**Finding the biaxial strain in the (0001) plane that gives GaAlAs2 (P3m1) a chosen mean nearest-neighbour distance**

In this part I wanted to find out at which biaxial strain in the (0001) plane the mean nearest-neighbour distance of GaAlAs2 (P3m1) reaches 2.457 Å, within 0.001 Å. To answer this I ran calculations with GFN1-xTB in tblite. The settings available to me were 0, +1.5, +3 and +4.5 %, and no others.

The first calculation was at 0 %, and the result was 2.446 Å. Because stretching a crystal usually moves its atoms apart, and my value was too low, I tried +1.5 % next and obtained 2.457 Å. Since this lies within the tolerance, I took it as the final result and stopped.